Which of 15 crystals that contain phosphorus has a shear modulus of 103 GPa, within 4 GPa? This is found by calculations with MACE-MPA-0 in MACE 0.3.16, one candidate at a time.

Earlier work provides formation energy for each candidate, as listed in the following table.

| candidate | structure | formation energy (eV/atom) |
|---|---|---|
| Al5P3N2 | R3m | −0.6859 |
| Nb2AsP | P-6m2 | −0.8482 |
| WMoSbAsP2 | Cm | −0.1315 |
| Ta4PBr | P4mm | −0.2994 |
| Al2PN | P3m1 | −0.7997 |
| Li4Fe4As3P | Amm2 | −0.4998 |
| LiPTeO6 | Imma | −1.5890 |
| Al3GaIn4P8 | P3m1 | −0.3778 |
| Ga3AsP2 | P3m1 | −0.4015 |
| GaIn4Sb4P | Cm | −0.1367 |
| AlSb3As2P2 | Pm | −0.0010 |
| B3PN2 | Imm2 | −0.4401 |
| TaV2MoP4 | P-6m2 | −0.7791 |
| TaNbAs3P | Cm | −0.5315 |
| Al3AsP2 | Imm2 | −0.5848 |

Earlier results for crystals that contain phosphorus show that those with a higher formation energy mostly have a lower shear modulus. This is used to guide the choice. A first calculation is made for Ga3AsP2. It gives 41 GPa. The value is too low. The next candidate, Nb2AsP, has a lower formation energy (−0.8482 eV/atom). For it, 112 GPa is obtained. The target is placed at a formation energy of about −0.7916 eV/atom by a straight line. The nearest candidate left is Al2PN, with −0.7997 eV/atom. It gives 54 GPa. The search ends without a match. From the results so far and the search rule, the wanted crystal should have a formation energy between −0.8482 eV/atom and −0.7997 eV/atom. No untried candidate falls in this range. The closest result was obtained for Nb2AsP, at 112 GPa.